**Tuning the volume per atom of Si2GeSn (P3m1) by biaxial strain in the (0001) plane**

Si2GeSn (P3m1): vary biaxial strain in the (0001) plane until the volume per atom is 22.62 Å³ (tolerance 0.05 Å³). Calculated with PBEsol using VASP. Runs are available only at -4.5, -3, -1.5 and 0 %.

Initial setting −1.5 %, result 23.16 Å³.
−4.5 % was chosen next because stretching a crystal usually gives it more volume and the value so far is too high. It gives 22.60 Å³.
The result is close enough to 22.62 Å³. Search ends.